Calculations with PET-OMat-S, run in UPET, are used to find the share of Ti replaced by Zr at which Hf4Ti3IrSi8 (Pm) has a density of 8.42 g/cm³ to within 0.01 g/cm³. The choice of setting is confined to 0, 33.3, 66.7 and 100 %.

The first run, at 0 %, gives 8.32 g/cm³. An extreme setting was tried first and gave too low a value. The remaining options all lie on one side, so 66.7 % comes next: 8.51 g/cm³. By a linear estimate the target lies at about 35 %. The nearest setting is 33.3 %, and it returns 8.42 g/cm³. This is within the tolerance, so the search ends.